The question is which of 10 crystals of space group Cmcm has a Young's modulus of 185.82 GPa, within 7.00 GPa. The Young's modulus is calculated for one candidate at a time with PET-MAD-S 1.6 in UPET 0.3.1.

From earlier calculations, the mean nearest-neighbour distance of each candidate is already known:

| candidate | mean nearest-neighbour distance (Å) |
|---|---|
| HfTiCu2Ge2 | 2.5619 |
| K4SbP2 | 3.0238 |
| NbCu | 2.5974 |
| YRe2GeC | 2.2064 |
| LiAgPdH2 | 1.8428 |
| CsY2CuS4 | 2.6220 |
| CsPbI3 | 3.3699 |
| HfTa2C3 | 2.2362 |
| TlCl | 2.9928 |
| TlCdI3 | 3.0972 |

For crystals of space group Cmcm, earlier results show that the Young's modulus is mostly lower where the mean nearest-neighbour distance is larger, so the search follows that trend.

The search begins with CsPbI3, for which the Young's modulus is 18.27 GPa. That is too low, so the next candidate should have a mean nearest-neighbour distance that is smaller: NbCu, with 2.5974 Å. It gives 118.77 GPa. From a straight line through the last two points, the target should lie at a mean nearest-neighbour distance of around 2.0820 Å. YRe2GeC, at 2.2064 Å, is the closest of those left and gives 182.57 GPa. This is the one we were after, which ends the search after three runs.